## Tuning the in-plane stress of Al2InN3 (Cmc2_1) by biaxial strain in the (001) plane

We seek the biaxial strain in the (001) plane that brings the in-plane stress of Al2InN3 (Cmc2_1) to 5.0 GPa, within 0.7 GPa, using PBE calculations in CP2K. Only the settings -2, -1, +1 and +2 % are available for calculation.

First result, at -1 %, is -3.8 GPa. Result so far: too low. Known relation: more stretching needs more tensile stress. Next setting accordingly: +2 %. Value: 6.8 GPa. Between -1 % and +2 % the result crosses the target. Run at +1 %: 3.5 GPa. The available settings do not reach 5.0 GPa within the tolerance. The bracketing neighbours are +1 % and +2 %, and the closer of the two is +1 %, with 3.5 GPa. Joining the two results by a straight line, the target corresponds to about +1.5 %.

Each run described above appears below, listed in the order it was made.

| strain (%) | in-plane stress (GPa) |
|---|---|
| -1 | -3.8 |
| 2 | 6.8 |
| 1 | 3.5 |